## Searching crystals that contain calcium for a chosen electronic permittivity

Which of 10 crystals that contain calcium has an electronic permittivity of 3.858, within 0.100? To answer this, we calculate the electronic permittivity with PBEsol in VASP, one candidate at a time. For each candidate, the band gap is known from earlier calculations:

```
candidate           band gap (eV)
CaPbO2 (P-6m2)               1.43
Na3CaLaSe4 (P-43m)           2.46
CaS (rock salt)              2.16
Na3CaYS4 (P-43m)             2.98
Ca2ZrTiO6 (P4mm)             2.95
CaCu2SiSeS3 (Cm)             1.44
Ca6ZrO8 (Fm-3m)              3.98
Ca2SiGeN4 (I-4)              3.66
SrCa3O4 (Pm-3m)              3.23
Na2CaOF2 (P4/mmm)            2.18
```

Earlier results for crystals that contain calcium show that those with a larger band gap mostly have a lower electronic permittivity, and this guides the choice of candidates.

We begin with Na3CaYS4. Its electronic permittivity comes out as 3.984.

Too high. SrCa3O4, with a larger band gap of 3.23 eV, comes next. It yields 3.873.

This crystal therefore meets the target, and the search stops after two runs.